Using PBE in VASP 6.6.1, I look for the pressure at which Sc (hcp) reaches a Fermi velocity of 2.316 ×10⁵ m/s, within 0.010 ×10⁵ m/s. I can run calculations only at the following settings: 0, 1.5, 3 and 4.5 GPa.

Starting at 1.5 GPa, I get 2.392 ×10⁵ m/s. Too high so far. I probe 4.5 GPa to see which way the value moves, and obtain 2.535 ×10⁵ m/s. From a straight line through the last two points, the target lies at roughly -0.1 GPa. I use 0 GPa and get 2.318 ×10⁵ m/s. That is within the tolerance, so the search ends here.